Which biaxial strain in the (010) plane gives LaCoO3 (Imma) a maximum atomic spin moment of 0.80 μB, within 0.01 μB? To find out, we ran PBEsol calculations in VASP at several settings. The available settings for this search are -4.5, -3, -1.5 and 0 %, so the answer has to be taken from these alone.

The first run, at -3 %, gives 0.90 μB. Because the value lies above the target and the direction is not yet known, we add a run at -1.5 %. It yields 1.08 μB. Drawing a straight line through the two most recent points gives roughly -3.8 % for the target. The closest setting we can use is -4.5 %, and it yields 0.81 μB. This is within the tolerance, and the search ends with three runs in total.